# Step by step: choosing the biaxial strain in the (001) plane for a wanted volume per atom in Ga3AlN4 (Pm)

Our goal was a volume per atom of 11.033 Å³, within 0.020 Å³, for Ga3AlN4 (Pm). The question was which biaxial strain in the (001) plane gave this, and we found out by calculation with PET-OMAD-S in UPET 0.3.1. We could only run calculations at -2.25, -1.5, -0.75 and 0 %, so we limited the search to these settings.

Our first run was at 0 %. It gave 11.152 Å³.

We were too high at this stage. Since stretching a crystal usually gives it more volume, we moved to −0.75 %, on the side that should correct this. That run gave 11.041 Å³.

This was within the tolerance, so the search stopped here.